Control of the band gap of ScInN2 (R-3m) by way of the biaxial strain in the (11-20) plane

At which biaxial strain in the (11-20) plane does the band gap of ScInN2 (R-3m) reach 1.664 eV, within 0.020 eV? Calculations with PBE in Elk are used to find out. Relaxation of the structures was done separately, with PBEsol, before the present calculations. Results can be obtained at 0, +1, +2 and +3 %, but not at intermediate settings.

A first calculation at +3 % yields 1.526 eV.

A value too low at the extreme setting leaves settings on one side only. Of these, +1 % comes next. Its result is 1.785 eV.

A linear estimate from the last two results puts the target near +1.9 %. The closest setting available, +2 %, gives 1.659 eV.

This is within the tolerance, and the search ends.

Below, the same runs appear in tabular form, earliest first.

```
strain (%)  band gap (eV)
3                   1.526
1                   1.785
2                   1.659
```